In search of the right biaxial strain in the (100) plane: the Fermi velocity of VPt2 (Immm)

The aim here is to find the biaxial strain in the (100) plane at which VPt2 (Immm) attains a Fermi velocity of 4.58 ×10⁵ m/s, to within 0.01 ×10⁵ m/s. The answer comes from calculations with PBE, run in SIESTA. Within this study, a crystal can be computed at -1.2, 0, +1.2 and +2.4 % only.

A first calculation at 0 % yields 4.47 ×10⁵ m/s. The value falls short of the target. Since one point alone gives no direction, a further run follows at -1.2 %, yielding 4.32 ×10⁵ m/s. A straight line through the last two runs reaches the target at about +0.9 %. The nearest available setting is +1.2 %, which gives 4.56 ×10⁵ m/s. That moved in the right direction, though not sufficiently. Continuing to +2.4 % yields 4.62 ×10⁵ m/s. The search ended without a match. The target of 4.58 ×10⁵ m/s falls between the results for the adjacent settings +1.2 % and +2.4 %, but both miss it by more than the tolerance allows. The nearest result came from +1.2 %, with 4.56 ×10⁵ m/s. Interpolating linearly between the two suggests the target would be reached at about +1.6 %.